Which of the crystals of space group C2/m that contain tungsten has the wanted density of states near the Fermi level

The task is to find, among 9 crystals of space group C2/m that contain tungsten, one whose density of states near the Fermi level is 0.364 states/eV per atom to within 0.010 states/eV per atom. Each candidate is calculated separately with PBE in GPAW 26.7.0.

Earlier calculations give the volume per atom of each candidate, as listed in the table below.

```
candidate  volume per atom (Å³)
W2Mo                       16.0
W5Mo2                      16.0
TaWSi4                     14.2
TaW7                       16.3
NbWSi4                     14.2
CrGa8W                     15.9
VWSi4                      13.3
TaGa6W                     15.9
HfGa6W                     16.4
```

In crystals of space group C2/m that contain tungsten, as earlier results show, the density of states near the Fermi level is mostly higher where the volume per atom is larger. This points to which candidate to take.

Our first choice is W2Mo, and its density of states near the Fermi level is 0.512 states/eV per atom. This is too high, so the next candidate should have a smaller volume per atom: TaWSi4, with 14.2 Å³. It gives 0.240 states/eV per atom. Too low. A larger volume per atom should help, so the next candidate is CrGa8W, with a volume per atom of 15.9 Å³. It gives 0.362 states/eV per atom. Its value matches the target of 0.364 states/eV per atom within the tolerance, and the search stops after three runs.